## Crystals of space group R3m screened for a target maximum zone-centre phonon frequency without LO shift

This entry records the search for a crystal, among 11 crystals of space group R3m, with a maximum zone-centre phonon frequency without LO shift of 191.60 cm⁻¹, within 20.00 cm⁻¹. The maximum zone-centre phonon frequency without LO shift is calculated with optB88-vdW in CP2K, one candidate at a time. The mean nearest-neighbour distance of each candidate is known from earlier calculations and is listed below.

```
candidate	mean nearest-neighbour distance (Å)
B2PN	1.6996
InSnPBr	2.8916
GeBiSbTe4	3.0547
ReTeS	2.5284
WS2	2.4232
BiSbTe2Se	3.0799
KNbO3	2.0919
ZnCdSe2	2.5426
NbSe2	2.6342
InSe	2.6985
Al2TeSe2	2.6299
```

Among crystals of space group R3m, earlier results indicate that a larger mean nearest-neighbour distance mostly goes with a lower maximum zone-centre phonon frequency without LO shift. The choice of candidates follows this trend.

The search begins with KNbO3, for which the calculated maximum zone-centre phonon frequency without LO shift is 573.46 cm⁻¹. With the value too high, NbSe2 is chosen next for its larger mean nearest-neighbour distance of 2.6342 Å. The calculation returns 268.22 cm⁻¹. Linear estimation from the two latest results points to a mean nearest-neighbour distance near 2.7703 Å. The remaining candidate closest to this is InSe (2.6985 Å), for which the result is 215.16 cm⁻¹. That is too high, so the next candidate has a larger mean nearest-neighbour distance: GeBiSbTe4, at 3.0547 Å. It gives 168.08 cm⁻¹. From the last two results, a linear estimate suggests a mean nearest-neighbour distance of about 2.8768 Å. The nearest candidate still available is InSnPBr, with a mean nearest-neighbour distance of 2.8916 Å. It returns 194.72 cm⁻¹. The result is within the tolerance, and the search ends with this crystal.